## Finding the biaxial strain in the (100) plane that gives PbTiO3 (Amm2) a wanted density

Question: what biaxial strain in the (100) plane gives PbTiO3 (Amm2) a density of 8.00 g/cm³, within 0.01 g/cm³? Runs at several settings with PBE in Quantum ESPRESSO 7.5 answer it. The calculations are limited to -3, -2, -1 and 0 %, and no other settings are possible.

We start at −1 % and obtain 7.80 g/cm³.

The value so far is too low. Since stretching a crystal usually lowers its density, the next setting should lie on the side that corrects this, so the next run uses −3 %. It gives 8.00 g/cm³. This is within the tolerance, so the search stops here.